For Nb2O5 (Pmm2), we want the biaxial strain in the (010) plane that gives a volume per atom of 12.30 Å³ within 0.02 Å³. Calculations with PBEsol in VASP settle this. Only the settings -1, -0.5, 0, +0.5 and +1 % are available for runs.

Starting at +0.5 %, we get 12.39 Å³. The current result is too high. We know that stretching a crystal usually gives it more volume, so we move to 0 %, and the value there is 12.30 Å³. That is within the tolerance, which ends the search after two runs.